This search looks among 9 crystals that contain niobium for a density of 6.460 g/cm³ within 0.400 g/cm³. Candidates are taken one by one, and each is calculated with LAK in VASP.

Each candidate is listed with its mean atomic mass, which is known beforehand.

```
candidate          mean atomic mass (u)
TaNbW2 (F-43m)                      160
Ta3NbC4 (Cmmm)                       85
NbIr6Mo (P-6m2)                     168
TiTaNbN3 (P3m1)                      61
TaNbRe2 (C2/m)                      162
KNbO3 (R3m)                          36
TaNbSiC (R3m)                        78
Ti4Nb2C3N3 (Pm)                      38
Ti2Nb3N5 (I4/mmm)                    44
```

For crystals that contain niobium, earlier results suggest that the density is mostly higher where the mean atomic mass is higher. We use this as a guide. We start with TiTaNbN3, which gives 9.392 g/cm³. The result lies above the target, so we pick KNbO3, whose mean atomic mass of 36 u is lower. Its result is 4.466 g/cm³. We next take Ti2Nb3N5, whose mean atomic mass of 44 u is closest to the linear estimate of 46 u from the last two results. It gives 6.984 g/cm³. From a straight line through the two most recent results, the target corresponds to a mean atomic mass of about 42 u. The closest remaining crystal is Ti4Nb2C3N3 (38 u), with a result of 5.946 g/cm³. The outcome of this search is negative. Based on the results in hand and on the rule that steered the choice of candidates, we expected the right crystal to have a mean atomic mass somewhere between 38 u and 44 u. The remaining candidates all lie outside that range, so no further run was set up. Of the crystals computed, Ti4Nb2C3N3 gave the nearest value, 5.946 g/cm³.